**Screening crystals that contain silicon for band gap**

Given 8 crystals that contain silicon, we look for one whose band gap equals 1.544 eV within 0.060 eV, calculating candidates one by one with PBEsol in VASP 6.6.1. The mean atomic mass is already known for each candidate:

| candidate | mean atomic mass (u) |
|---|---|
| Si2PbN4 (Pm) | 45.63 |
| Zr3Ta3Mo2Si4 (Amm2) | 93.40 |
| Li4SiPCN3 (Amm2) | 14.09 |
| Ru2SiGe (R-3m) | 75.71 |
| NbV2NiSi4 (Pmm2) | 45.73 |
| Si9Ge2PbC12 (P3m1) | 31.22 |
| NiSi (Pnma) | 43.39 |
| MgSiN2 (Pna2_1) | 20.10 |

For crystals that contain silicon, earlier results indicate that the band gap is mostly smaller where the mean atomic mass is higher. The choice of candidates follows this trend.

A first calculation, for NiSi, yields a band gap of 0.000 eV.

The result is below target, so a lower mean atomic mass is called for. MgSiN2 has 20.10 u and comes out at 4.056 eV.

Linear estimate from the last two points: a mean atomic mass of about 34.52 u. The closest remaining candidate is Si9Ge2PbC12, at 31.22 u, which gives 1.543 eV.

The result meets the target of 1.544 eV, so this is the crystal that was looked for.